We set out to find which of 14 crystals that contain magnesium has a band gap of 5.1 eV, within 0.1 eV, calculating the band gap with PBE in VASP for one candidate at a time.

The table below lists the mean nearest-neighbour distance of the candidates, taken from calculations carried out earlier.

| candidate | structure | mean nearest-neighbour distance (Å) |
|---|---|---|
| Mg3Al2N4 | C2/c | 1.985 |
| Mg2HgTe2S | P3m1 | 2.660 |
| BaMg2AsP | P4mm | 2.703 |
| Mg2SnS3 | Immm | 2.633 |
| Mg4CdSe4S | Imm2 | 2.553 |
| MgTiO3 | R3c | 1.900 |
| Mg3B2O6 | Pnnm | 1.579 |
| Mg3Mn2Cd3O8 | Pmm2 | 2.178 |
| MgVAsP | P-6m2 | 2.522 |
| MgZn2GeO4 | P3m1 | 2.018 |
| MgSnO2 | P-6m2 | 2.262 |
| Mg2GeSn2O8 | C2/m | 1.982 |
| MgPt4Sn | F-43m | 2.832 |
| Mg3ZnO4 | Imm2 | 2.024 |

Earlier results for crystals that contain magnesium show that those with a larger mean nearest-neighbour distance mostly have a smaller band gap, and this was used to guide the choice of candidates. We began with MgZn2GeO4 and obtained a band gap of 1.0 eV. With the value below the target, we moved to Mg3B2O6, whose mean nearest-neighbour distance of 1.579 Å is smaller, and found 5.2 eV. The search therefore stopped with this crystal as the one being looked for.